At which biaxial strain in the (0001) plane does the strain normal to the plane of Al (hcp) reach −0.7 %, within 0.1 %? I answer this question with EAM calculations in LAMMPS. I can only run the calculation at the following settings: -1, -0.5, +0.5 and +1 %.

My first run is at −0.5 %. The result is 0.4 %.

My result is too high at this point. Since a crystal that is stretched in a plane usually gets thinner across it, the next setting should be +0.5 %. It gives −0.4 %.

A straight line through the last two runs reaches the target at about +0.87 %. The nearest setting available is +1 %, which gives −0.7 %.

That is close enough to the target of −0.7 %, and I stop after three runs.

Here, in the order in which I made them, are all the runs discussed so far.

| strain (%) | normal strain (%) |
|---|---|
| −0.5 | 0.4 |
| 0.5 | −0.4 |
| 1 | −0.7 |